The task is to find the biaxial strain in the (0001) plane at which AlBN2 (P3m1) has a density of 3.546 g/cm³, to within 0.010 g/cm³. The calculations use LDA in SIESTA 5.4.2. Our choice is restricted to -3.6, -2.4, -1.2 and 0 %, because these are the only settings at which a run can be done.

The first run, at -1.2 %, gives 3.474 g/cm³. At this point the value is too low. Recall that stretching a crystal usually lowers its density. Following this, we move to -2.4 %, which gives 3.546 g/cm³. This is close enough to 3.546 g/cm³, so the search is complete after two runs.